**Selecting from films that contain tungsten by surface energy**

Target: a surface energy of 2.298 J/m², tolerance 0.080 J/m², among 12 films that contain tungsten. The calculations use PBEsol in the unnamed plane-wave code and treat one candidate at a time.

The table lists the mean nearest-neighbour distance of every candidate, taken from earlier calculations.

```
candidate      crystal structure    film  mean nearest-neighbour distance (Å)
TaW6(010)                   Fmmm  11.2 Å                                 2.70
TiW(010)                    Cmmm  11.3 Å                                 2.68
VWN2(100)                   Imm2   8.4 Å                                 2.04
WGe2(100)                 I4/mmm   8.3 Å                                 2.63
TiWC2(11-20)               P-6m2   7.2 Å                                 2.01
CrW2MoN4(010)                 Cm   5.7 Å                                 2.01
Ta2WCN2(010)                Amm2   4.4 Å                                 2.11
WO2(001)                  rutile   9.3 Å                                 1.95
PdPtW(100)                  Imm2   6.9 Å                                 2.62
W3Si4Ge2(010)               C2/m   9.2 Å                                 2.54
NbWO4(100)                  Cmmm  14.0 Å                                 1.96
TiIr2WO8(001)               Immm   9.8 Å                                 1.94
```

For films that contain tungsten, earlier results link a larger mean nearest-neighbour distance to a higher surface energy in most cases. The search uses this to pick candidates.

The first candidate is PdPtW(100), with a surface energy of 2.855 J/m².

Since the value is too high, we choose W3Si4Ge2(010), whose mean nearest-neighbour distance is smaller at 2.54 Å. Its result is 2.296 J/m².

This is the crystal sought. The search takes two runs in all.